Matching a target elastic constant C12 within crystals of space group R3m that contain arsenic

Among 9 crystals of space group R3m that contain arsenic, we look for an elastic constant C12 of 46.6 GPa within 0.8 GPa, running PET-OMAD-S calculations in UPET for one candidate at a time.

Earlier calculations give the mean nearest-neighbour distance for each candidate, as the table lists.

| candidate | mean nearest-neighbour distance (Å) |
|---|---|
| Ga4SbAs2P | 2.4408 |
| Mg2Sn2As3 | 2.7173 |
| HgPbAsBr | 2.6565 |
| Ga2In2Sb3As | 2.6433 |
| Al2In2SbAs3 | 2.5618 |
| Ga5AsP2N2 | 2.1324 |
| Ga2In3Sb3As2 | 2.6459 |
| In8As4PN3 | 2.3356 |
| Mg2AsI | 2.6088 |

Earlier results for crystals of space group R3m that contain arsenic show that those with a larger mean nearest-neighbour distance mostly have a lower elastic constant C12, and this guides the choice.

Our first calculation, for HgPbAsBr, yields an elastic constant C12 of 12.1 GPa.

To bring the value up, we take Ga5AsP2N2, a crystal with a smaller mean nearest-neighbour distance of 2.1324 Å. The result is 63.4 GPa.

A linear estimate from the last two results suggests a mean nearest-neighbour distance of roughly 2.3040 Å. The closest remaining candidate is In8As4PN3, with 2.3356 Å, whose calculation yielded 48.6 GPa.

To bring the value down, we take Ga4SbAs2P, a crystal with a larger mean nearest-neighbour distance of 2.4408 Å. The result is 36.9 GPa.

This report ends the search with no match. The results and the search rule narrow the mean nearest-neighbour distance of the wanted crystal to a range from 2.3356 Å to 2.4408 Å. The candidates we have not yet tried all lie outside that range. Of the results we have, In8As4PN3's 48.6 GPa comes closest.